We want the biaxial strain in the (001) plane at which the mean nearest-neighbour distance of NbMoN2 (Imm2) comes to 2.21 Å, give or take 0.01 Å. Calculations with MACE-MPA-0 in MACE should tell us. Keep in mind that the calculations can only be done at -1.5, 0, +1.5 and +3 %.

First up is 0 %, giving 2.18 Å. So far the result is too low. We know that stretching a crystal usually moves its atoms apart, so that points to +1.5 % as the next setting. It gives 2.19 Å. The last step went the right way but not far enough, so we go further, to +3 %. It gives 2.21 Å. The search ends here, since this is within the tolerance. Total: three runs.

The runs described above are gathered in the following table, listed in the order they were run.

<table>
<tr><th>strain (%)</th><th>mean nearest-neighbour distance (Å)</th></tr>
<tr><td>0</td><td>2.18</td></tr>
<tr><td>1.5</td><td>2.19</td></tr>
<tr><td>3</td><td>2.21</td></tr>
</table>